A search through crystals of three elements for a wanted longitudinal speed of sound

The question in this part is which of 9 crystals of three elements has a longitudinal speed of sound of 3.753 km/s, within 0.090 km/s, where the longitudinal speed of sound is calculated for one candidate at a time with SevenNet-l3i5 in SevenNet.

From earlier calculations, the volume per atom is available for every candidate, as shown in the following table.

<table>
<tr><th>candidate</th><th>structure</th><th>volume per atom (Å³)</th></tr>
<tr><td>ZnSiO3</td><td>Cm</td><td>10.76</td></tr>
<tr><td>CuAsO</td><td>Pnma</td><td>14.86</td></tr>
<tr><td>Fe2Co2Ni</td><td>R3m</td><td>11.20</td></tr>
<tr><td>Ta5VN6</td><td>P-62m</td><td>11.33</td></tr>
<tr><td>AlGaCu</td><td>half-Heusler</td><td>16.25</td></tr>
<tr><td>TaMoC2</td><td>Pmm2</td><td>10.93</td></tr>
<tr><td>CoNiPt2</td><td>I-4m2</td><td>13.48</td></tr>
<tr><td>FeCo2Ni</td><td>P-6m2</td><td>10.67</td></tr>
<tr><td>ScAlSb2</td><td>P4/mmm</td><td>25.27</td></tr>
</table>

For crystals of three elements, earlier results indicate that a larger volume per atom usually goes together with a lower longitudinal speed of sound. This helped in deciding which candidate to try.

Starting with TaMoC2, the longitudinal speed of sound comes out as 6.168 km/s.

Because the last result is too high, AlGaCu was taken next, as its volume per atom of 16.25 Å³ is larger, and the calculation gives 4.720 km/s.

As this is too high, a crystal with a larger volume per atom was needed, so ScAlSb2 (volume per atom of 25.27 Å³) came next and gave 3.811 km/s.

As this falls within the allowed deviation from 3.753 km/s, this crystal is the one that was sought, and the search stopped here.